Finding the right formation energy among crystals of space group Fm-3m

Task: among 14 crystals of space group Fm-3m, find one with a formation energy of -1.09 eV/atom to within 0.10 eV/atom. Candidates are calculated one after another with PBEsol in VASP 6.6.1.

For a start, here is the mean nearest-neighbour distance of each candidate from earlier calculations.

```
candidate  mean nearest-neighbour distance (Å)
K2AgWCl6                                2.6481
WTeO6                                   1.8937
Y6ZnGaC2                                2.6065
Sr2NbAlO6                               2.0827
Ba2NiWS6                                2.5241
Ba2LaAsO6                               2.1354
BaCaSn2O6                               2.2071
In3Sn                                   3.2336
HfTaIr6                                 2.7589
MnFePt6                                 2.7320
K2AuBiI6                                3.1556
Cs2PdCl6                                2.6020
Sr2HfSiO6                               2.0162
Ca2TaAlO6                               2.0488
```

In earlier results for crystals of space group Fm-3m, those with a larger mean nearest-neighbour distance mostly showed a higher formation energy. So we lean on the mean nearest-neighbour distance when choosing.

Run 1 is MnFePt6, and the formation energy comes out as -0.26 eV/atom. Too high, so we chose Ba2NiWS6, with a smaller mean nearest-neighbour distance of 2.5241 Å. It gives -1.04 eV/atom. That matches -1.09 eV/atom within the tolerance, so this is our crystal.